**Search for the biaxial strain in the (110) plane that gives Cr3P (I-42m) a target volume per atom**

At which biaxial strain in the (110) plane does Cr3P (I-42m) have a volume per atom of 11.32 Å³? A deviation of up to 0.02 Å³ is accepted. The search uses PBE calculations run in VASP. The set of accessible settings is limited to -3, -2, -1 and 0 %.

The first setting is 0 %. It yields 11.46 Å³. Status: the value is too high. Known relation: stretching a crystal usually gives it more volume. Next setting: -2 %. Result: 11.18 Å³. The last two results define a straight line. It meets the target near -1.0 %. The next run is at -1 %, the nearest available setting, and gives 11.32 Å³. This value is within the tolerance around the target of 11.32 Å³. The search is complete after three runs.